**Screening crystals of space group P3m1 that contain tellurium by formation energy**

We looked for a crystal among 10 crystals of space group P3m1 that contain tellurium whose formation energy is -0.3824 eV/atom, within 0.0200 eV/atom, calculating one candidate at a time using rev-vdW-DF2 in Quantum ESPRESSO 7.5. For reference, here is the mean nearest-neighbour distance of every candidate, taken from previous calculations.

```
candidate   mean nearest-neighbour distance (Å)
Mo2TeSeS2                                 2.495
WMoTe3Se                                  2.680
Hf2W2Te7Se                                2.786
ScGe2SbTe5                                2.926
HfWTe4                                    2.813
Mo4Te2SeS5                                2.484
NbGe2AsTe5                                2.821
CdGeSb2Te5                                3.014
W2Te3Se                                   2.681
TaMoTe2S2                                 2.560
```

Within crystals of space group P3m1 that contain tellurium, the mean nearest-neighbour distance and the formation energy have mostly risen together in earlier results: a larger mean nearest-neighbour distance, a higher formation energy. That helps decide where to look.

The search begins with Mo2TeSeS2, which gives -0.6949 eV/atom.

Since the value is too low, the next candidate should have a larger mean nearest-neighbour distance. That is W2Te3Se, at 2.681 Å, and it yields -0.1297 eV/atom.

The last two results, joined by a straight line, suggest a mean nearest-neighbour distance of about 2.598 Å. The nearest candidate still available is TaMoTe2S2 at 2.560 Å. It gives -0.6245 eV/atom.

A straight line through the last two results puts the target at a mean nearest-neighbour distance of about 2.619 Å. Of the crystals left, WMoTe3Se comes nearest (2.680 Å), and it gives -0.2147 eV/atom.

After four runs, the search stops without a match. Going by the results so far and the rule that guided the search, the crystal we want should have a mean nearest-neighbour distance between 2.560 Å and 2.680 Å, but none of the candidates not yet computed falls in that range. The closest result came from WMoTe3Se, at -0.2147 eV/atom.